Among 11 crystals of space group R3m, the one with a minimum direct gap of 0.62 eV, within 0.06 eV, is sought. The minimum direct gap is calculated for one candidate at a time with PBEsol in the unnamed code. The following table lists the formation energy of the candidates as determined in earlier calculations.

| candidate | formation energy (eV/atom) |
|---|---|
| Al2SbP | -0.27 |
| Al4In3As4P3 | -0.34 |
| Zr2CoAuSn2 | -0.66 |
| Al2GaB2N5 | -0.89 |
| Al2InB2N5 | -0.63 |
| CaPCN | -0.40 |
| MgGaInO4 | -2.07 |
| Zn5Cd2Se7 | -0.62 |
| Ga7As5P2 | -0.34 |
| Zn3HgSeS3 | -0.62 |
| Tl3BiSe3 | -0.31 |

The choice of the next candidate was guided by earlier results for crystals of space group R3m, according to which the minimum direct gap mostly falls as the formation energy rises. Starting with Al2InB2N5, a value of 0.97 eV is obtained. A crystal with a higher formation energy is required because the result lies above the target. CaPCN, with a formation energy of -0.40 eV/atom, is calculated next and gives 1.74 eV. The result for CaPCN departs from the target despite the rule of thumb. Since the formation energy is evidently not all that matters, the search is continued with the remaining candidates. A crystal with a higher formation energy is required because the result lies above the target. Al2SbP, with a formation energy of -0.27 eV/atom, is calculated next and gives 0.41 eV. A linear estimate from the two most recent results points to a formation energy of about -0.29 eV/atom. The nearest remaining candidate is Tl3BiSe3, with -0.31 eV/atom, for which 0.66 eV is obtained. This crystal is thus the one sought, and no further candidates were calculated. In total, four runs were made.